Here we look for a pressure that brings the minimum direct gap of AlSb (zinc blende) to 1.879 eV. The tolerance is 0.050 eV. The runs use PBE in GPAW. Keep the available settings in mind. They are 0, 2, 4 and 8 GPa, and nothing in between.

We start at 0 GPa. The result is 1.305 eV.

Since the first setting was at the end of the list and gave a value that is too low, the remaining settings all lie on one side. We take 4 GPa. The result is 1.845 eV.

The search ends here, after two runs, since this result meets the target within the tolerance.